Setting the biaxial strain in the (001) plane so that Si3GeSn2N8 (Pm) has the required minimum direct gap

Task: determine the biaxial strain in the (001) plane for which the minimum direct gap of Si3GeSn2N8 (Pm) equals 3.980 eV to within 0.010 eV, using PBE0@PBE calculations in GPAW. Before these calculations, the structures were relaxed with PBEsol. We may carry out runs at -3, -2, -1 and 0 % and at no intermediate or additional settings.

The first run, at 0 %, gives 4.035 eV. The first run, at the outermost setting, gave a value that is too high. With that, the search can only move in one direction. Next comes -1 %, with a result of 4.004 eV.

Linearly, the target would lie at about -1.8 %. The closest setting available is -2 %. It gives 3.952 eV. So no available setting reaches 3.980 eV within the tolerance: -2 % and -1 % are neighbours whose results lie on either side of it. We settle on -1 %, the closer of the two, with 4.004 eV. By linear interpolation the target corresponds to about -1.5 %.

For reference, all of the runs are set out below in the order in which they were made.

```
strain (%)  minimum direct gap (eV)
0                             4.035
-1                            4.004
-2                            3.952
```